### A search over crystals that contain tin for a given density of states near the Fermi level

Which of 13 crystals that contain tin has a density of states near the Fermi level of 0.263 states/eV per atom, within 0.009 states/eV per atom? The density of states near the Fermi level is calculated for one candidate at a time, with GFN1-xTB in tblite 0.8.0.

The table below lists the volume per atom of every candidate, taken from earlier calculations.

<table>
<tr><th>candidate</th><th>volume per atom (Å³)</th></tr>
<tr><td>SiSnC8 (Cm)</td><td>7.88</td></tr>
<tr><td>SiGe6Sn (R3m)</td><td>25.01</td></tr>
<tr><td>Ge7Sn (Pmm2)</td><td>25.17</td></tr>
<tr><td>Si3Ge2SnC2 (Cmm2)</td><td>16.30</td></tr>
<tr><td>Si4Ge5Sn (R3m)</td><td>24.00</td></tr>
<tr><td>Si8SnC (R3m)</td><td>20.55</td></tr>
<tr><td>Ge9Sn (R3m)</td><td>25.08</td></tr>
<tr><td>Si3Ge3SnC (P3m1)</td><td>20.76</td></tr>
<tr><td>Si2Ge7Sn (R3m)</td><td>24.55</td></tr>
<tr><td>SnC7 (P3m1)</td><td>7.47</td></tr>
<tr><td>Si3SnC4 (Cm)</td><td>11.73</td></tr>
<tr><td>Si2SnC5 (P3m1)</td><td>10.65</td></tr>
<tr><td>Si2Ge5Sn (R3m)</td><td>24.63</td></tr>
</table>

Among crystals that contain tin, a larger volume per atom has mostly been found together with a lower density of states near the Fermi level in earlier results. The search makes use of this. We begin with Si8SnC, which gives 0.222 states/eV per atom. Too low. We move to a smaller volume per atom and take Si3Ge2SnC2, whose volume per atom is 16.30 Å³. The result is 0.266 states/eV per atom. The result falls within the tolerance, and the search among the crystals stops here after two runs.